## Finding the biaxial strain in the (0001) plane that gives Sc2AlInO6 (R3) a target volume per atom

At which biaxial strain in the (0001) plane does the volume per atom of Sc2AlInO6 (R3) reach 11.11 Å³, within 0.01 Å³? I answer this with PET-OMAD-S calculations in UPET 0.3.1. The available settings are 0, +0.5, +1 and +1.5 %, and I have no runs between them.

The run at 0 % comes first and gives 10.97 Å³. So far the result is too low, and stretching a crystal usually gives it more volume. I therefore tried +1 % next and got 11.09 Å³. The last step helped but not enough, so I go on to +1.5 %, which gives 11.15 Å³. The search ends without a match. The target, 11.11 Å³, falls between the results for the neighbouring settings +1 % and +1.5 %, and neither result is within the tolerance. My best run is +1 %, with 11.09 Å³. A linear estimate between the two gives about +1.17 %.